## HfSiO4 (I4_1/amd): solving for the thickness of a film with (110) faces at a wanted minimum direct gap

Target: minimum direct gap of HfSiO4 (I4_1/amd) equal to 4.503 eV within 0.030 eV, varying thickness of a film with (110) faces. Method PBE, code GPAW. There are no runs outside 4.7, 7, 9.4 and 11.7 Å, so intermediate settings cannot be checked.

First run, at 7 Å: 4.207 eV. Below the target, and one run cannot tell which way to move. At 11.7 Å: 4.497 eV. This meets the target within the tolerance. Total: two runs.